# Screening crystals that contain zinc for a given value of Debye temperature

The Debye temperature of 9 crystals that contain zinc is calculated one by one with SevenNet-0 in SevenNet 0.13.0 until one comes within 10.0 K of 182.9 K. The following table lists the candidates and their mean atomic masses, which are already known.

| candidate | structure | mean atomic mass (u) |
|---|---|---|
| Ca2ZnCl2O2 | I4/mmm | 35.49 |
| ZnCdGeSnO6 | R3 | 46.51 |
| Zn3Ga2GeO8 | Cm | 38.30 |
| Zn4Te2SeS | Pm | 78.47 |
| MgZnSi2O6 | I222 | 24.18 |
| Zn5Co3Ru2 | P-6m2 | 70.58 |
| NaZn2TlF6 | Pmm2 | 47.21 |
| Mg4ZnO5 | R-3m | 24.26 |
| Zn2CuGeO4 | R3m | 41.37 |

Since earlier results for crystals that contain zinc show that those with a higher mean atomic mass mostly have a lower Debye temperature, the mean atomic mass of each candidate offered a guide to where its Debye temperature would lie. For the first candidate, NaZn2TlF6, the calculated Debye temperature is 296.4 K. This is above the target, and Zn5Co3Ru2 is chosen next for its higher mean atomic mass of 70.58 u. It yields 208.1 K. The last two results, joined by a straight line, point to a mean atomic mass of about 77.25 u. Running Zn4Te2SeS (78.47 u), the nearest remaining, gives 186.5 K. The target of 182.9 K is met by Zn4Te2SeS, with 186.5 K, after three runs.